At which strain along [001] under uniaxial stress does the volume per atom of RuOsAs4 (P2/m) come to 17.455 Å³, within 0.020 Å³? This is found out here by a series of calculations with PBE, carried out in GPAW. The choice of settings is limited, since a run can be set up only at -1.5, -0.75, 0, +0.75 and +1.5 %.

To begin with, a calculation is made at +0.75 %. It gives 17.363 Å³.

A value that is too low has been obtained. As stretching a crystal usually gives it more volume, the next run is made at +1.5 %. This run yields 17.448 Å³.

The difference from the target, 17.455 Å³, is now within the tolerance, so the search can be ended.